The aim is to find the uniaxial strain along z at which Ru (hcp) has a volume per atom of 13.83 Å³, within 0.02 Å³. The volume per atom is calculated with r2SCAN in the unnamed code. Only the settings 0, +0.5, +1, +1.5, +2, +2.5 and +3 % are accessible to the calculations.

The first run, at 0 %, gives 13.50 Å³. With the result too low, the search turns to the side indicated by physics: stretching a crystal usually gives it more volume. Accordingly, +1 % is run next and returns 13.63 Å³.

A straight line through the last two runs reaches the target at about +2.54 %. The nearest available setting is +2.5 %, which gives 13.84 Å³. With this result inside the tolerance of the target, the search is complete.